The aim is to find the strain along [110] under uniaxial stress at which AlSb (zinc blende) has a mean nearest-neighbour distance of 2.6928 Å to within 0.0005 Å. Each run is a PBE calculation in Quantum ESPRESSO. Calculations are available only at -1.5, -0.75, 0, +0.75 and +1.5 %.

The first run, at 0 %, gives 2.6950 Å. Because stretching a crystal usually moves its atoms apart, a value that is too high points to -1.5 % as the next setting. That run gives 2.6904 Å. A straight line through the last two runs reaches the target at about -0.72 %. The nearest available setting is -0.75 %, which gives 2.6926 Å. The tolerance is met, and the search concludes.